## Which of the crystals of space group R3 that contain oxygen meets a formation energy target

Aim: among 12 crystals of space group R3 that contain oxygen, find one with a formation energy of −1.34 eV/atom, within 0.06 eV/atom. Candidates are calculated one by one with rev-vdW-DF2 in VASP 6.6.1.

Candidates and their mean nearest-neighbour distance from prior calculations:

| candidate | mean nearest-neighbour distance (Å) |
|---|---|
| MoSiSnO6 | 1.86 |
| CrSiSnO6 | 1.84 |
| MgSi2GeO6 | 1.82 |
| MgTi2GeO6 | 1.94 |
| SnPb3O6 | 2.16 |
| GeSn3O6 | 2.05 |
| TiAl3O6 | 1.89 |
| MgGeSn2O6 | 2.09 |
| Ge3SnO6 | 1.96 |
| MgHf2GeO6 | 2.07 |
| WSiSnO6 | 1.85 |
| NbSn2BiO6 | 2.08 |

Guide for the search: in crystals of space group R3 that contain oxygen, earlier results pair a larger mean nearest-neighbour distance mostly with a higher formation energy.

For MgHf2GeO6, calculated first, the result is −2.98 eV/atom. Since the value is below the target, SnPb3O6 follows, with its larger mean nearest-neighbour distance of 2.16 Å. It gives −1.35 eV/atom. That matches the target within tolerance. The search ends with this crystal.